This search seeks the pressure for which the change in volume per atom of Hf2SnO6 (P-3m1) equals -2.29 % within 0.20 %. All runs are PBEsol calculations in VASP. Only the settings 2.5, 5, 7.5 and 10 GPa are available for calculation.

The search starts at 7.5 GPa, which gives -2.82 %. This is below the target. Since one run gives no direction, a second is made at 10 GPa. The result is -3.67 %.

Drawing a straight line through the last two runs gives about 5.9 GPa. At 5 GPa, the nearest available setting, the result is -1.93 %. The settings 5 GPa and 7.5 GPa are neighbours among those available. The target of -2.29 % lies between their results. Neither result is within the tolerance. The closer one comes from 5 GPa, with -1.93 %. A straight line between the two results reaches the target at about 6.0 GPa.